## Matching a target Debye temperature within crystals that contain gallium

Using PBE in GPAW 26.7.0, I calculate the Debye temperature of one candidate at a time, looking among 12 crystals that contain gallium for a value of 242.9 K within 8.0 K.

For guidance, here is the mean atomic mass of each candidate, known beforehand.

```
candidate     structure  mean atomic mass (u)
GaAlP2            P-4m2                    40
Ga2Au      antifluorite                   112
Ga2CdTe4            I-4                   109
Ga4As3P           P-43m                    67
Ga2AsP              R3m                    61
GaBSbAs             R3m                    69
Ga2Te2S              Cc                    85
GaInSbAs           P3m1                    95
GaAl3As4          P-43m                    56
GaCd2CuS4         I-42m                    61
Ga2SbAs           P-4m2                    84
AlGaSe3              Cc                    67
```

For crystals that contain gallium, earlier results show mean atomic mass and Debye temperature mostly moving in opposite directions: a higher mean atomic mass usually means a lower Debye temperature. I pick candidates accordingly.

My first run is for GaBSbAs. The Debye temperature is 377.7 K. Above the target, so the next candidate should have a higher mean atomic mass. GaInSbAs, at 95 u, gives 237.9 K. This is the crystal I was looking for, so the search ends here.